Goal: find the strain along [001] under uniaxial stress at which the volume per atom of AlGa2SbAs2 (Cm) reaches 25.410 Å³, within 0.010 Å³. Calculations with PBE in Quantum ESPRESSO 7.5 are used to answer this. Only -2.25, -1.5, -0.75 and 0 % are available as settings for the runs.

The search starts at 0 %, which gives 25.623 Å³.

Result too high at this point. It is known that stretching a crystal usually gives it more volume. Following that, -1.5 % was tried and gave 25.477 Å³.

From the last two runs, a linear estimate gives roughly -2.19 %. The closest setting that can be run is -2.25 %, and it yields 25.408 Å³.

Close enough to 25.410 Å³. Done after three runs.